For ScN (rock salt), we look for the share of Sc replaced by Ti that gives a lattice parameter a of 4.45 Å (within 0.01 Å). Calculations with SevenNet-0 in SevenNet will tell us. Runs are possible at 0, 25, 50, 75 and 100 %, and at no other setting.

We start at 0 %. The result is 4.51 Å. The first run sat at the edge of the available settings. Its result was too high, so every remaining candidate lies on one side. We try 50 % and get 4.37 Å. A linear estimate gives about 21 %. We pick 25 %, the closest available setting. The run gives 4.45 Å. The result lies within the tolerance. The search is over after three runs.